## Searching crystals of three elements for a given volume per atom

A volume per atom of 20.0 Å³, to within 0.6 Å³, is wanted from among 15 crystals of three elements. The volume per atom is worked out in UPET 0.3.1 with PET-OMat-S+D3(BJ), one crystal at a time. The mean atomic mass of each candidate is already known and is listed below.

| candidate | mean atomic mass (u) |
|---|---|
| Al6TeO12 (R-3) | 25.34 |
| Ga5Sb4As (I-4) | 91.06 |
| Mo4Te3S5 (Cm) | 77.24 |
| Sc2Si2O7 (C2/m) | 23.46 |
| Sb4Se3S3 (P2/m) | 82.01 |
| VCrO4 (Cmcm) | 27.82 |
| B4SbP3 (P-43m) | 32.24 |
| MgZn4O5 (I-4m2) | 36.58 |
| B2SbAs (P3m1) | 54.58 |
| YSc2N3 (C2/m) | 36.81 |
| YTaO4 (P2_1) | 55.64 |
| Al8Se5S3 (Pm) | 44.18 |
| LiAlSe2 (I-42d) | 47.97 |
| Zr3Ge3N8 (R3) | 43.12 |
| MgCd2Te3 (I-4m2) | 105.32 |

Earlier results suggest a rule for crystals of three elements. Those with a higher mean atomic mass mostly show a larger volume per atom, and the next candidate is picked accordingly.

B2SbAs is calculated first and gives 15.8 Å³. Too low. The next candidate should have a higher mean atomic mass, so Sb4Se3S3 (82.01 u) is tried. It gives 25.2 Å³. Since the value is too high, YTaO4 is chosen for its lower mean atomic mass of 55.64 u. Its result is 11.9 Å³. On a linear estimate the target needs a mean atomic mass of about 71.70 u. Among the remaining candidates, Mo4Te3S5 is closest at 77.24 u. Its result is 19.9 Å³. This is the crystal that was looked for, so the search ends here.